To find which of 11 crystals that contain tantalum has a density of 11.076 g/cm³ within 0.400 g/cm³, I calculated the candidates one by one using MACE 0.3.16 at the MACE-MPA-0 level. The candidates and their known mean atomic masses are as follows.

| candidate | structure | mean atomic mass (u) |
|---|---|---|
| Ta3AlRu2 | P4/mmm | 128.66 |
| Ta2AlC | P6_3/mmc | 100.22 |
| Ta5NbC6 | P-6 | 89.14 |
| TaNb2CN2 | I4mm | 67.80 |
| Ta2VCN2 | Amm2 | 75.48 |
| Y2TaNbO8 | P-4m2 | 48.30 |
| TaNb4N5 | R-3m | 62.26 |
| Li3TaTe2Se2 | Cc | 76.86 |
| TaAlMoC | P-6m2 | 78.97 |
| Ta2CN | P-6m2 | 96.98 |
| Ta3C2 | R-3m | 113.37 |

Earlier results show a tendency among crystals that contain tantalum: a higher mean atomic mass mostly goes with a higher density. This served as a guide for the choice.

I began with Ta2AlC, which gave 11.574 g/cm³. With the result too high, a lower mean atomic mass was called for, and Ta2CN (96.98 u) came next, giving 14.287 g/cm³. Contrary to the rule, Ta2CN took the value further from the target, which shows that the mean atomic mass alone does not decide. To bring the value down, I chose Ta2VCN2, whose mean atomic mass is lower at 75.48 u. Its result was 11.312 g/cm³. With this result inside the tolerance, this crystal is the one sought, found after three runs.